Which of these 11 films that contain zinc has an electron affinity of 3.812 eV? We accept anything within 0.050 eV and check candidates one by one with LDA calculations in CP2K 2026.2.

Each candidate's band gap is already known from earlier calculations, and the table collects them:

| candidate | crystal structure | film | band gap (eV) |
|---|---|---|---|
| ZnCd4Se2S3(100) | Imm2 | 6.2 Å | 1.7 |
| CdZnS2(11-20) | R3m | 9.8 Å | 1.9 |
| ZnCdTe2(11-20) | P3m1 | 6.6 Å | 1.9 |
| Zn2SeS(11-20) | R3m | 5.8 Å | 2.0 |
| Mg2ZnGeO4(110) | – | 8 Å, Ge at the surface | 2.0 |
| ZnCdSe2(010) | Pmc2_1 | 7.2 Å | 1.6 |
| Mg3Zn2O5(010) | Immm | 6.4 Å | 2.3 |
| Mg2Zn5Cd3O10(11-20) | – | 8 Å, Mg at the surface | 1.1 |
| MgZnSeS(11-20) | P3m1 | 8.1 Å | 2.5 |
| Zn7Al7P5S7N2(11-20) | – | 13 Å, N at the surface | 1.6 |
| ScZnAlO4(11-20) | R3m | 6.5 Å | 2.7 |

Earlier results give a useful rule for films that contain zinc: where the band gap is larger, the electron affinity is mostly smaller. We let this guide the choice.

We start with CdZnS2(11-20), and its electron affinity comes out as 4.254 eV. Too high. Mg3Zn2O5(010), whose band gap is 2.3 eV, is larger in band gap and gives 2.951 eV. With the value below the target, Zn2SeS(11-20) is tried next for its smaller band gap of 2.0 eV. The result is 3.806 eV. That matches the target of 3.812 eV, and we can stop after three runs.